We sought the strain along [001] under uniaxial stress at which the minimum optical phonon frequency of GaAlN2 (P4/mmm) reached 223.19 cm⁻¹ to within 0.70 cm⁻¹, using PBEsol calculations in VASP 6.6.1. The available runs covered -3, -2, -1 and 0 % and no other settings.

We started at −1 %, which gave 220.65 cm⁻¹. As the value was too low and the direction unclear, we made a second run at −3 %. The result was 209.78 cm⁻¹. Since the step had gone in the wrong direction, we tried 0 % on the other side and obtained 223.39 cm⁻¹. It was within the tolerance, so the search stopped there. An interpolation between the runs placed exactly 223.19 cm⁻¹ at about −0.07 %.